The task is to find the strain along [100] under uniaxial stress at which Sc3CoBC3 (Cm) has a uniaxial stress of -1.8 GPa, to within 0.4 GPa. The calculations use PET-OMat-S in UPET 0.3.1. The choice of settings is limited to -1.5, -0.75, +0.75 and +1.5 %.

Starting at -1.5 % gives -4.1 GPa.

It is known that more stretching needs more tensile stress. The value so far is too low, so the next run uses -0.75 %, with a result of -2.0 GPa. This falls within the tolerance. The search is complete after two runs.